Calculations with WC in Quantum ESPRESSO determine the biaxial strain in the (11-20) plane that brings the mean nearest-neighbour distance of InN (wurtzite) to 2.138 Å within 0.001 Å. Runs are possible only at -3.6, -2.4, -1.2 and 0 %.

First run at 0 % gives 2.156 Å. The result is too high, and stretching a crystal usually moves its atoms apart. The search therefore continues with -1.2 %, giving 2.146 Å. A straight line through the last two results points to about -2.2 %. The nearest setting, -2.4 %, gives 2.138 Å. The search is complete after three runs, as this result lies within tolerance.